The question is what pressure brings the volume per atom of KSc2CuO4 (C2/m) to 13.34 Å³, give or take 0.06 Å³. It is settled by PBEsol calculations in Quantum ESPRESSO 7.5. No setting other than 0, 2, 4 and 8 GPa can be run.

Starting at 2 GPa, the value comes out at 12.99 Å³. The value so far is too low. Since pressure lowers the volume per atom, the next setting is 0 GPa, on the side this points to. It gives 13.36 Å³. That is within the tolerance, so the search ends here. Interpolated between runs, the value would be exactly 13.34 Å³ at about 0.11 GPa.